Search over pressure for a wanted volume per atom of AlBN2 (P-3m1)

The aim was to find the pressure at which the volume per atom of AlBN2 (P-3m1) reached 12.26 Å³, within 0.04 Å³. Calculations with PBE+D3(BJ) in VASP 6.6.1 were used to answer this. The workflow allowed runs at 0, 0.5, 1 and 2 GPa and at no other settings.

The first run, at 1 GPa, gave 11.79 Å³. At this point the result was too low. It is known that pressure lowers the volume per atom. The search therefore moved to 0.5 GPa, which gave 11.98 Å³. From the last two runs, a linear estimate placed the target near −0.24 GPa. The nearest available setting, 0 GPa, gave 12.24 Å³. With the result within the tolerance around the target of 12.26 Å³, the search was complete after three runs.